Of 10 crystals that contain oxygen, the one whose mean nearest-neighbour distance equals 1.16 Å to within 0.04 Å is to be identified. Calculations are done singly, with HSE06+D3 using VASP 6.6.1. The mean atomic mass is already known for every candidate and is listed below.

```
candidate  structure  mean atomic mass (u)
TeH5C9ClO        P-1                 17.19
H3C4S2NO         P-1                 13.20
BaPb3O4           Pm                102.87
H6C8O           P2_1                  7.88
BaPbO2        Pmc2_1                 94.13
SnO             Cmce                 67.35
H4CN2O        P2_1/c                  7.51
SeCO             R3m                 35.66
H3C4O         P2_1/c                  8.38
Al2Si4O11        P-1                 20.13
```

Previous results for crystals that contain oxygen point to a common tendency, namely that a higher mean atomic mass mostly accompanies a larger mean nearest-neighbour distance. This informs the choice.

Starting with TeH5C9ClO, the result was 1.28 Å. The result exceeds the target. The next candidate is therefore H3C4O, whose mean atomic mass is lower at 8.38 u. Its result was 1.15 Å. This identifies the crystal in question, and no further candidates were examined.